Control of effective hole mass in CsBiF4 (R-3m) by pressure

At which pressure does the effective hole mass of CsBiF4 (R-3m) come to 1.78 mₑ, within 0.01 mₑ? This question is addressed by r2SCAN calculations performed with VASP. The settings considered here are limited to 0, 1.5, 3 and 6 GPa.

An initial run at 0 GPa yields 1.91 mₑ. With the extreme setting yielding an excessive value in the first run, the remaining candidates all lie on a single side. The subsequent calculation at 1.5 GPa returns 1.84 mₑ. A straight line through the last two runs reaches the target at approximately 2.8 GPa. The nearest available setting, 3 GPa, gives 1.78 mₑ. This value meets the target within the tolerance, and no further calculations are required.